To find which of 9 crystals that contain gold has an elastic constant C12 of 71.0 GPa within 3.0 GPa, I calculated the elastic constant C12 for one candidate at a time with r2SCAN in VASP. Earlier calculations give the following volumes per atom for the candidates:

```
candidate   structure  volume per atom (Å³)
VAu3       Cu3Au type                  17.1
AuPd2Sn        P4/mmm                  17.0
SrAuO2         P4/mmm                  15.2
InAu        NiAs type                  22.4
YAu         CsCl type                  23.1
Co3Au      Cu3Au type                  12.7
LaAu3          P4/mmm                  22.6
Ni3Au      Cu3Au type                  12.3
Cu3Au      Cu3Au type                  13.1
```

For crystals that contain gold, previous results suggest that the volume per atom and the elastic constant C12 tend to move in opposite directions. So a candidate with a larger volume per atom is likely to have a lower elastic constant C12.

Starting with Cu3Au, the result is 140.3 GPa. Too high. A larger volume per atom should help, so InAu is next, with a volume per atom of 22.4 Å³, and it gives 84.9 GPa. The result is above the target, so I moved to a crystal with a larger volume per atom, namely YAu (23.1 Å³). That gives 69.5 GPa. So this crystal is the one, found after three runs.